This workflow looks for the thickness of a film with (100) faces that brings the ionisation energy of Li3AgBrCl3 (I4mm) to 7.2 eV, with a tolerance of 0.1 eV. The calculations use HSE03 in VASP. The crystal structures used here were relaxed beforehand with PBE. Calculations are possible at 5.2, 7.8, 10.3 and 12.9 Å. Settings in between these values are not covered.

The starting point is 10.3 Å, and the result there is 6.7 eV. The value is too low. Since one run alone does not tell which direction raises it, a second run follows at 7.8 Å, giving 6.8 eV. The direction was right, and the next run goes further along it, to 5.2 Å. The result there is 7.2 eV. With this result inside the tolerance, the workflow stops, having used three runs in total.